# Point defects in crystals that contain gadolinium: screening for a target change in volume per atom

Among 11 point defects in crystals that contain gadolinium, a crystal with a change in volume per atom of 1.3 % is sought, within a tolerance of 0.1 %. Each candidate is calculated in turn, with PET-OMat-S in UPET 0.3.1.

The table below lists the distance to the site's neighbours of the candidates, taken from previous calculations.

```
candidate	crystal structure	defect	mean distance to neighbours (Å)
GdPtBi	half-Heusler	Sn-doped, cell of 24 atoms	2.856
GdCo5	P6/mmm	La-doped, cell of 36 atoms	3.103
LiGdSe2	R-3m	Zr-doped, cell of 28 atoms	2.743
GdGa3O6	Cm	16.7% N	1.939
Gd2Zn6Ge3	P-62m	16.7% Li	2.635
GdVO4	I4_1/amd	25% W	1.870
GdBi2IO4	P4/mmm	La-doped, cell of 32 atoms	2.508
GdYSb2	R-3m	Zr-doped, cell of 28 atoms	3.003
Gd2O3	P-3m1	La-doped, cell of 30 atoms	2.498
GdSb	rock salt	Bi-doped, cell of 32 atoms	3.175
GdP	rock salt	25% S	2.853
```

The choice is guided by a trend seen in earlier results for point defects in crystals that contain gadolinium: where the distance to the site's neighbours is larger, the change in volume per atom is mostly smaller.

The search began with Gd2Zn6Ge3 with 16.7% Li. Its change in volume per atom came out as −1.0 %. The result falls short of the target. The next candidate is therefore GdGa3O6 with 16.7% N, whose distance to the site's neighbours is smaller at 1.939 Å. Its result was 1.6 %. The value lies above the target. The next calculation was for La-doped Gd2O3, which has a larger distance to the site's neighbours (2.498 Å), and the result was 1.2 %. This identifies the crystal in question, and no further candidates were examined.